The task: find, among 11 crystals that contain zinc, a crystal whose formation energy is −1.298 eV/atom, within 0.050 eV/atom. Each candidate gets its own LDA calculation in CP2K. The table lists the mean nearest-neighbour distance of every candidate, taken from earlier calculations.

```
candidate           mean nearest-neighbour distance (Å)
Zn2SiGeP4 (Pc)                                   2.2644
MgZn2CdO4 (P1)                                   1.9606
MnZn3 (Cu3Au type)                               2.6129
MgZnHg6Se2S6 (Cm)                                2.4514
ZnS (wurtzite)                                   2.2986
Zn2PCl (P-6m2)                                   2.4043
ZnHgAsBr (R3m)                                   2.4805
ZnPbO2 (Pmma)                                    2.0583
ZnHg3TeSe2S (Pm)                                 2.5243
ZnFeO2 (P4/mmm)                                  2.0906
ZnSnSb2 (I-42d)                                  2.6496
```

Earlier results for crystals that contain zinc show that those with a larger mean nearest-neighbour distance mostly have a higher formation energy. We use this to guide the choice.

Our first choice, ZnHg3TeSe2S, yields −0.272 eV/atom. The value is too high. Next comes ZnFeO2, whose mean nearest-neighbour distance of 2.0906 Å is smaller, and it gives −1.265 eV/atom. So this is the crystal we want. The search takes two runs in total.